This section follows a search for the pressure that gives Zr3HfO8 (Pmmm) a lattice parameter a of 3.592 Å, within 0.002 Å, the lattice parameter a being calculated with PBE in GPAW 26.7.0. At our disposal are runs at the settings 0, 3, 6 and 9 GPa and at no others, and it is within this set that the answer has to be found.

We begin at 0 GPa, where the calculation gives 3.606 Å. It is known that pressure usually shortens the lattice parameters. With the current value too high, this fixes the side on which the search must continue, and the run with 3 GPa returned 3.592 Å. With this value inside the tolerance, the search comes to an end.